### Pressure needed for a chosen band gap in Zn2GeSnN4 (Pc)

This search finds the pressure for which the band gap of Zn2GeSnN4 (Pc) equals 1.17 eV within 0.01 eV. Calculations: PBE+D3(BJ), SIESTA. The relaxed structures come from PBE. The search is limited to 0, 2.5, 5 and 7.5 GPa. Runs at other settings are not possible.

First run: 0 GPa, giving 0.96 eV. After a first run at the end of the range that came out too low, only one direction is left. 2.5 GPa gives 1.03 eV. A straight line through the last two points gives about 7.5 GPa. The nearest available setting is 7.5 GPa. It yields 1.16 eV. That matches 1.17 eV within the tolerance, and the search is done.